For Sb4Te3S3 (C2/m), the biaxial strain in the (001) plane was sought at which the volume per atom equalled 29.08 Å³ to within 0.07 Å³. The volume per atom was calculated with MACE-MPA-0+D3(BJ) using MACE. Only the settings -1, 0, +1 and +2 % were accessible to the calculations.

At -1 %, the initial calculation yielded 28.33 Å³. The current value was too low, and because stretching a crystal usually gives it more volume, the search turned to the side this implied. At 0 % the result was 28.64 Å³.

A straight line through the last two results reached the target at about +1.4 %. The nearest available setting was +1 %, which gave 28.95 Å³. The last step had gone in the right direction but not far enough, so the next run was made further on, at +2 %. It gave 29.29 Å³. Between the neighbouring settings +1 % and +2 % the value passed the target of 29.08 Å³, yet both results remained outside the tolerance. Setting +1 % gave the closest value, 28.95 Å³, and a straight line through the two results reached the target near +1.4 %.